We search for the thickness of a film with (001) faces that brings the mean nearest-neighbour distance of Au (I4/mmm) to 2.694 Å, within 0.002 Å, using EAM calculations in LAMMPS. The available settings are limited to 5.7, 7.2, 8.6 and 10.1 Å.

The run at 5.7 Å comes first and gives 2.681 Å. With the value of the first run too low at the extreme setting, the search can proceed in one direction only. It continues with 8.6 Å, giving 2.711 Å. With the target bracketed by 5.7 Å and 8.6 Å, the run at 7.2 Å gives 2.695 Å. This lies within the tolerance, and the search is complete.

The runs, listed in the order in which they were made:

\begin{tabular}{lr}
\hline
thickness (Å) & mean nearest-neighbour distance (Å) \\
\hline
5.7 & 2.681 \\
8.6 & 2.711 \\
7.2 & 2.695 \\
\hline
\end{tabular}